Among 12 crystals that contain aluminium, a crystal is sought whose band gap is 2.499 eV ± 0.200 eV. Candidates are calculated one by one with r2SCAN0 in VASP. The atomic positions and cell shapes come from an earlier relaxation with PBEsol. Known mean atomic mass of the candidates:

```
candidate  structure  mean atomic mass (u)
AlInSbAs        Pmm2                    85
AlBSb2         P-4m2                    70
AlInAs2        P-4m2                    73
LaLuAl2O6        R32                    46
AlBP2          P-4m2                    25
AlInSbAs        Ima2                    85
AlBN2          P-4m2                    16
Al2AgAuS4     P222_1                    61
MgAlInO4         R3m                    33
AlGa2As3       P-4m2                    65
AlInBiAs        Pmm2                   106
AlBAs2         P-4m2                    47
```

In earlier results for crystals that contain aluminium, the band gap mostly falls as the mean atomic mass rises: a higher mean atomic mass goes with a smaller band gap. The candidates are chosen accordingly.

1. Run 1: AlBSb2, 1.343 eV.
2. Too low. Next: Al2AgAuS4, with a lower mean atomic mass (61 u). Result: 3.304 eV.
3. From a straight line through the two latest results, the mean atomic mass sought is about 65 u, so AlGa2As3, whose mean atomic mass of 65 u is nearest among those remaining, is calculated next. It gives 2.599 eV.

With this result the crystal matches the target of 2.499 eV within the tolerance, and the search stops.